Let's search 11 crystals of space group Imm2 that contain carbon for one whose bulk modulus comes to 126.51 GPa, within 7.00 GPa, calculating one candidate at a time with PET-OMAD-S in UPET 0.3.1.

From earlier calculations we already know the volume per atom of each candidate:

```
candidate   volume per atom (Å³)
TiRuMo2C2                   11.9
Ti2WCN2                      9.7
Ta2NbV2C5                   10.1
Si4Ge2SnC3                  14.9
Si4Ge3SnC2                  17.2
Hf2NbCN2                    11.3
Si3Ge4Sn2C                  21.2
Ti2VCN2                      9.2
Ti2W2CN                     12.2
HfTa2Nb2C5                  11.2
Si7C3                       13.5
```

Here is what guides the choice: among crystals of space group Imm2 that contain carbon, a larger volume per atom mostly goes with a lower bulk modulus, going by earlier results.

Starting with Ti2VCN2, we get a bulk modulus of 271.71 GPa. The result exceeds the target, and the search turns to a larger volume per atom. The choice is Si4Ge3SnC2, at 17.2 Å³, which yields 103.26 GPa. If the change between the last two results were linear, the target would sit at a volume per atom of about 16.1 Å³. Among those left, Si4Ge2SnC3 is closest at 14.9 Å³. It gives 123.89 GPa. Here we have it: this crystal is the one we wanted.